**Finding the biaxial strain in the (001) plane that gives FeS2 (Pnnm) the desired volume per atom**

This section follows a search for the biaxial strain in the (001) plane that brings the volume per atom of FeS2 (Pnnm) to 13.357 Å³, with a tolerance of 0.030 Å³, based on PBE runs in Quantum ESPRESSO 7.5. Runs are available at -1, 0, +1 and +2 % and at no other settings, which means the setting in question can only be one of these.

The first run, at 0 %, gives 13.546 Å³.

It is known that stretching a crystal usually gives it more volume. With the current value too high, this pointed the search toward −1 %, and the run there gave 13.347 Å³. This satisfies the tolerance, and the search is complete.